The share of P replaced by Sb is sought at which the longitudinal speed of sound of AlInAsP (P3m1) reaches 4.482 km/s, within 0.040 km/s. This is answered by calculations with PET-OMat-S+D3(BJ) in UPET 0.3.1. Calculations can be carried out at 0, 33.3, 66.7 and 100 %, and at no other settings.

The search is started at 0 %. The result is 5.073 km/s.

Too high a value was returned by the first run. That run had been made at an extreme setting. For this reason the remaining candidates all lie on one side, and 33.3 % is taken next. The result is 4.792 km/s.

From a linear estimate, the target is expected near 70 %. So 66.7 % is used, as the closest setting. The result is 4.493 km/s.

With this, the tolerance is met after three runs. No further runs are made.